# Search among crystals of space group P3m1 for a wanted effective electron mass

Aim: among 11 crystals of space group P3m1, find one with an effective electron mass of 0.064 mₑ, within 0.008 mₑ. Candidates are calculated one by one with PBE in GPAW. The crystal structures were relaxed beforehand with PBEsol.

Minimum direct gap of each candidate, from earlier calculations:

```json
[
  {"candidate": "Lu2AsN", "minimum direct gap (eV)": 1.0},
  {"candidate": "Cd4Te3Se", "minimum direct gap (eV)": 0.4},
  {"candidate": "MgZnSe2", "minimum direct gap (eV)": 1.7},
  {"candidate": "Zn2CdTeS2", "minimum direct gap (eV)": 0.4},
  {"candidate": "MgZn4CdO6", "minimum direct gap (eV)": 0.4},
  {"candidate": "MgCdSe2", "minimum direct gap (eV)": 1.4},
  {"candidate": "Zn4SeS3", "minimum direct gap (eV)": 1.7},
  {"candidate": "Al3Sb2As", "minimum direct gap (eV)": 0.4},
  {"candidate": "TiSi3C4", "minimum direct gap (eV)": 1.1},
  {"candidate": "MgHgSe2", "minimum direct gap (eV)": 0.3},
  {"candidate": "MgBeSe2", "minimum direct gap (eV)": 2.5}
]
```

The choice of candidate relies on earlier results for crystals of space group P3m1, in which a larger minimum direct gap mostly came with a larger effective electron mass. For MgHgSe2, calculated first, the result is 0.046 mₑ. Being below the target, this result points to a crystal with a larger minimum direct gap. Cd4Te3Se, whose minimum direct gap is 0.4 eV, gives 0.061 mₑ. This crystal is the one sought. Search complete.